This report tracks a search for the strain along [010] under uniaxial stress that brings the mean nearest-neighbour distance of Ba2SrTi3O9 (Cmmm) to 2.1339 Å within 0.0020 Å, using MACE-MPA-0+D3(BJ) in MACE. The available settings are limited to -3.6, -2.4, -1.2 and 0 %.

The first run, at -3.6 %, gives 2.1119 Å.

The value so far is too low. Since stretching a crystal usually moves its atoms apart, the next run used -1.2 %, which gave 2.1341 Å.

This is close enough to the target, and the search ends after two runs.